The target is a bulk modulus of 72.1 GPa for Si (diamond), within 2.0 GPa. The setting to vary is the share of Si replaced by Ge. Each run uses PET-OMat-S in UPET 0.3.1. Runs are possible only at 0, 25, 50, 75 and 100 %.

The calculation at 100 % comes first. It gives 55.5 GPa. Run one used an end setting and came out too low. That leaves settings on one side only. Next is 50 %, which gives 72.4 GPa. That is close enough. The search took two runs.